## Setting the volume per atom of TaW6 (Fmmm) through the biaxial strain in the (010) plane

For TaW6 (Fmmm), a volume per atom of 16.80 Å³ is wanted, within 0.04 Å³. The biaxial strain in the (010) plane that gives it is found from GFN1-xTB calculations in tblite. The runs are limited to -2, -1, 0, +1 and +2 %.

The starting point is 0 %. There, 17.01 Å³ is found.
The present value is too high. The side to search is set by a known relation: stretching a crystal usually gives it more volume. Accordingly -2 % is used. It yields 16.57 Å³.
From a linear estimate, the target is expected near -1.0 %. So -1 % is used, as the closest setting. The result is 16.79 Å³.
The tolerance is met, so no further runs are needed.